Our goal here: an electron affinity of 3.19 eV for ZnS (P4_2/mnm), within 0.02 eV, by choosing the right thickness of a film with (001) faces. All runs are done with PBE+D3(BJ) in Quantum ESPRESSO. The crystal structures had been relaxed with r2SCAN before these calculations. The settings we are able to run are 3.8, 7.6, 11.4 and 15.2 Å, and no others.

Starting at 7.6 Å, we obtain 3.52 eV. That is too high. One run does not tell us which way to go, so we make a second run at 11.4 Å, which gives 3.60 eV. Wrong direction. The next setting, 3.8 Å, lies on the other side and gives 3.19 eV. The result lies within the tolerance, which completes the search.